Among 14 crystals that contain phosphorus, we look for one whose density equals 3.027 g/cm³, within 0.070 g/cm³, calculating one candidate after another with WC in GPAW.

We already know the mean atomic mass of each candidate. The values follow.

| candidate | mean atomic mass (u) |
|---|---|
| Ga2BAsP2 (I-4m2) | 47.85 |
| ScInPN (P3m1) | 51.19 |
| AlGaAsP (P3m1) | 50.65 |
| ScPSe2S2 (C2) | 49.67 |
| GaInAsP (P3m1) | 72.61 |
| Al3As2P (P3m1) | 43.63 |
| AlP (wurtzite) | 28.98 |
| InBP2 (P3m1) | 46.89 |
| GaB3P4 (P-43m) | 28.26 |
| BP (wurtzite) | 20.89 |
| InP (zinc blende) | 72.90 |
| GaP (zinc blende) | 50.35 |
| InP (wurtzite) | 72.90 |
| GaP (wurtzite) | 50.35 |

The search draws on earlier results for crystals that contain phosphorus, which show that a higher mean atomic mass mostly comes with a higher density.

First, we calculate ScInPN and obtain 4.446 g/cm³. Since the value is too high, the next choice is GaB3P4, with a lower mean atomic mass of 28.26 u. The calculation returns 3.432 g/cm³. This is too high, so the next candidate has a lower mean atomic mass: BP, at 20.89 u. It gives 2.997 g/cm³. This crystal matches the target of 3.027 g/cm³, so no further candidate is needed.